Among 14 crystals that contain tungsten, we looked for one with a formation energy of -2.3808 eV/atom, allowing 0.1000 eV/atom, and evaluated the candidates one by one with PBE in VASP.

The mean nearest-neighbour distance of every candidate is available from earlier calculations and is collected here.

| candidate | structure | mean nearest-neighbour distance (Å) |
|---|---|---|
| WSi2 | fluorite | 2.550 |
| WP | wurtzite | 2.400 |
| TiWO4 | Pc | 2.014 |
| Ni4W | I4/m | 2.540 |
| Ta5WN3 | Cm | 2.135 |
| Nb2WGe6 | C222 | 2.663 |
| HfWSi4 | C2/m | 2.655 |
| Nb2W | P-3m1 | 2.817 |
| Ta5WC2N4 | Cm | 2.083 |
| NbW | I4_1/amd | 2.802 |
| NbW2 | CdI2 type | 2.780 |
| HfWSiC | Pmmm | 2.410 |
| SrNbTlWO6 | F-43m | 2.174 |
| WMoN2 | Pmma | 2.180 |

Among crystals that contain tungsten, a larger mean nearest-neighbour distance has mostly gone with a higher formation energy in earlier results, and this guides which candidate to try. Starting with WP, we obtain 0.1190 eV/atom. The value is above the target, and the next candidate therefore has a smaller mean nearest-neighbour distance. For TiWO4, with 2.014 Å, the result is -2.3256 eV/atom. With this the target of -2.3808 eV/atom is met within the tolerance, and this crystal is the answer.